### Finding the right pressure for a chosen lattice parameter a in CaOsSeO2 (P4/mmm)

At which pressure does the lattice parameter a of CaOsSeO2 (P4/mmm) reach 3.8297 Å, within 0.0020 Å? Calculations with PBE in GPAW can answer this. Runs were possible at a fixed set of settings only. These were 0, 3, 6, 9 and 12 GPa.

The search begins at 6 GPa, with a result of 3.8445 Å. The search tries 9 GPa next and gets 3.8347 Å. The reason for this choice is simple. The value was too high, and pressure usually shortens the lattice parameters. That step went the right way but not far enough. So we go on to 12 GPa. It gives 3.8298 Å. The value is within the tolerance. No further runs are needed.

Here are all the runs from this search, in the order they were carried out.

| pressure (GPa) | a (Å) |
|---|---|
| 6 | 3.8445 |
| 9 | 3.8347 |
| 12 | 3.8298 |